PET-MAD-S 1.6 calculations in UPET 0.3.1 locate the thickness of a film with (110) faces that gives CdF2 (fluorite) a mean nearest-neighbour distance of 2.2987 Å, within 0.0030 Å. We can run calculations only at 3.8, 9.5, 15.2 and 21 Å.

We start at 9.5 Å and obtain 2.2897 Å. That lies below the target. One run cannot show which way to move, so the next run goes to 15.2 Å and gives 2.2975 Å. That meets the target of 2.2987 Å within the tolerance, and the search stops.